Matching a target longitudinal speed of sound within a set of crystals of space group Cm

Here the search is over 11 crystals of space group Cm for a longitudinal speed of sound of 7.97 km/s, allowing 0.09 km/s. The calculations are done one at a time with MACE-MPA-0 in MACE.

As a guide, the mean atomic mass of all candidates is listed here.

| candidate | mean atomic mass (u) |
|---|---|
| Al2Ga6As7P | 64.2 |
| Al5CoIr | 55.2 |
| AlGa3Sb3As | 84.5 |
| Al3Ga4As7 | 63.2 |
| Sc2AlN3 | 26.5 |
| GaIn5As3N3 | 75.9 |
| Si7Ge3SnC5 | 37.1 |
| MgCu5O6 | 36.5 |
| MnZnSeS | 57.8 |
| Ta3Si4Ge2C5 | 61.5 |
| Al2Ga2InP5 | 46.3 |

Earlier results show that, for crystals of space group Cm, those with a higher mean atomic mass mostly have a lower longitudinal speed of sound. The choice of candidates follows this. I started with Si7Ge3SnC5, whose longitudinal speed of sound comes out as 6.41 km/s. That falls short, so the next candidate is Sc2AlN3, with a lower mean atomic mass of 26.5 u. Its result is 8.01 km/s. So this is the one, and the search ends after two runs.